Biaxial strain in the (001) plane as a control on the minimum direct gap of SiO2 (C2)

For SiO2 (C2), we search for the biaxial strain in the (001) plane that yields a minimum direct gap of 6.38 eV within 0.03 eV, running LDA calculations in CP2K 2026.2. All calculations start from structures that PBE had already relaxed. Only the settings -2, -1, 0, +1 and +2 % enter the calculations, so the answer must come from among them.

At −1 %, the first calculation yields 6.85 eV.

This is too high, and a single run does not show which way to go, so a second run follows at −2 %. It gives 6.95 eV.

Since the last step points in the wrong direction, the search switches to +1 % on the other side. It gives 6.57 eV.

From the last two runs, a linear estimate gives about +2.5 %. The nearest setting we can use is +2 %, which yields 6.38 eV.

With this result inside the tolerance, the search concludes.